Among 10 crystals that contain manganese, the aim was a volume per atom of 17.59 Å³ to within 0.30 Å³. Each candidate was calculated in turn with PET-OMat-S in UPET. Each candidate's mean atomic mass, known beforehand, is listed here.

```
candidate            mean atomic mass (u)
Mn2NiPtSb2 (P-62m)                    101
MnInNiAu (P4/nmm)                     106
MnAuAs (P4/nmm)                       109
MnRhSb6 (C2/m)                        111
MnCo3 (Pmmm)                           58
Mn2Pd5Pt (P4/mmm)                     105
MnAlNiIr (Pmmm)                        83
Mn2GaCo4Si (P4/mmm)                    55
Mn2AsP (Pmc2_1)                        54
MnCoSb2As2 (Pm)                        85
```

The choice was guided by earlier results for crystals that contain manganese: a higher mean atomic mass mostly went with a larger volume per atom.

First, MnCo3 was calculated and gave 10.78 Å³.

Since the result was too low, we chose Mn2NiPtSb2, with a higher mean atomic mass of 101 u. It gave 17.59 Å³.

This crystal was the one sought, which ended the search.